Which strain along [0001] under uniaxial stress gives Mg4SiGeO8 (P3m1) a mean nearest-neighbour distance of 1.8068 Å, within 0.0005 Å? Runs with PBEsol in VASP 6.6.1 settle it. Only -1.6, -0.8, 0, +0.8 and +1.6 % are available as settings for the runs.

The first run, at 0 %, gives 1.8083 Å. The current result is too high. Because stretching a crystal usually moves its atoms apart, the step goes to -1.6 %. It gives 1.8030 Å. A straight line through the last two results points to roughly -0.45 %. We take -0.8 %, the nearest setting available, and get 1.8056 Å. Neither -0.8 % nor 0 %, two neighbouring settings, gives a result within the tolerance, although 1.8068 Å lies between their results. -0.8 % comes closest with 1.8056 Å. The interpolated setting is about -0.44 %.